The longitudinal speed of sound of crystals that contain nitrogen: a targeted search

The question addressed here is which of 14 crystals that contain nitrogen has a longitudinal speed of sound of 8.71 km/s, within 0.30 km/s. The longitudinal speed of sound is calculated with PET-MAD-S 1.6 in UPET, one candidate at a time.

The mean atomic mass of each candidate is already known and is listed below.

```json
[
  {"candidate": "ZrHfTiN3", "structure": "P2/m", "mean atomic mass (u)": 59.9},
  {"candidate": "HfTiN2", "structure": "R3m", "mean atomic mass (u)": 63.6},
  {"candidate": "HfVN2", "structure": "P-6m2", "mean atomic mass (u)": 64.4},
  {"candidate": "HfN", "structure": "rock salt", "mean atomic mass (u)": 96.2},
  {"candidate": "ZrWN2", "structure": "P-6", "mean atomic mass (u)": 75.8},
  {"candidate": "Zr3Ti3C2N4", "structure": "Cm", "mean atomic mass (u)": 41.4},
  {"candidate": "Zr3HfNbC3N2", "structure": "Imm2", "mean atomic mass (u)": 60.9},
  {"candidate": "KWN2F", "structure": "P4/mmm", "mean atomic mass (u)": 54.0},
  {"candidate": "Ga2B3N5", "structure": "Cm", "mean atomic mass (u)": 24.2},
  {"candidate": "In5As4N", "structure": "R3m", "mean atomic mass (u)": 88.8},
  {"candidate": "Y2ScAl2In3N8", "structure": "Pm", "mean atomic mass (u)": 45.8},
  {"candidate": "ZrV5CN5", "structure": "P3m1", "mean atomic mass (u)": 35.7},
  {"candidate": "LuSbPNF2", "structure": "Pm", "mean atomic mass (u)": 63.3},
  {"candidate": "Si3N4", "structure": "P6_3/m", "mean atomic mass (u)": 20.0}
]
```

In earlier results for crystals that contain nitrogen, the mean atomic mass and the longitudinal speed of sound mostly move in opposite directions: a higher mean atomic mass goes with a lower longitudinal speed of sound. This is used to select candidates. For Zr3HfNbC3N2, the first candidate, the calculated longitudinal speed of sound is 7.34 km/s. This is too low, so a crystal with a lower mean atomic mass is taken next: Y2ScAl2In3N8, whose mean atomic mass is 45.8 u. It gives 7.09 km/s. The result for Y2ScAl2In3N8 moved away from the target, contrary to the rule of thumb, so the mean atomic mass is evidently not the only factor. The search continues. As the value falls short of the target, the next candidate is chosen with a lower mean atomic mass. This is Ga2B3N5 (24.2 u), which yields 10.44 km/s. A straight line through the last two results puts the target at a mean atomic mass of about 35.4 u. Of those left, ZrV5CN5 comes nearest (35.7 u), and it gives 8.90 km/s. Having reached the target after four runs, the search ends with this crystal.